We look for the biaxial strain in the (001) plane that brings the strain normal to the plane of Mn2Al3Co (P4/mmm) to −5.9 %, within 0.5 %, using PET-OMat-S calculations in UPET 0.3.1. Only the settings -3, -1.5, +1.5 and +3 % are available for runs.

A first run at −3 % yields 3.3 %. The result so far is too high. As a crystal that is stretched in a plane usually gets thinner across it, the search moves to −1.5 %, which yields 1.7 %. The step helped but did not reach the target. A run further on, at +3 %, yields −5.9 %. The target −5.9 % is met within the tolerance, and the search ends.